# Thickness of a film with (11-20) faces as a handle on the mean nearest-neighbour distance of NiTe (NiAs type)

The goal is to find the thickness of a film with (11-20) faces at which the mean nearest-neighbour distance for NiTe (NiAs type) comes to 2.5031 Å, within 0.0020 Å. I ran r2SCAN calculations in the unnamed plane-wave code at several settings. Keep in mind that runs are only possible at 4, 6, 7.9 and 9.9 Å, so the answer has to be one of those settings.

The first run, at 6 Å, gives 2.5150 Å. The value is above the target, but a single run doesn't show the direction. A second run at 9.9 Å gives 2.5396 Å. That went the wrong way, so the next setting is 4 Å, on the opposite side. It comes out at 2.5027 Å. Good enough, as it's inside the tolerance, and the search ends there.

Here is the complete set of runs in the order they were made:

```
thickness (Å),mean nearest-neighbour distance (Å)
6,2.5150
9.9,2.5396
4,2.5027
```